For InCuO2 (R-3m) we ask which thickness of a film with (11-20) faces gives a mean nearest-neighbour distance of 1.900 Å within 0.001 Å. The answer comes from a series of r2SCAN calculations carried out in the unnamed plane-wave code. Our choice is restricted to 5, 6.7, 8.4 and 10.1 Å, because these are the only settings at which a run can be done.

The first run, at 6.7 Å, gives 1.895 Å. We are below the target and need a second point to find the direction. At 8.4 Å the result is 1.897 Å. That step helped but did not reach the target, so we continue to 10.1 Å and get 1.900 Å. This is close enough to 1.900 Å, so the search is complete after three runs.